Target: a density of 5.803 g/cm³ for SrCaRu2O6 (I-42m), within 0.010 g/cm³. Parameter: pressure. Method: SevenNet-0 in SevenNet. Only the settings 0, 2.5, 5 and 7.5 GPa can be run.

Run 1 at 2.5 GPa gives 5.898 g/cm³.

Pressure raises the density, and the value so far is too high. The next run accordingly uses 0 GPa and yields 5.805 g/cm³.

The deviation from the target is within the tolerance, which ends the search.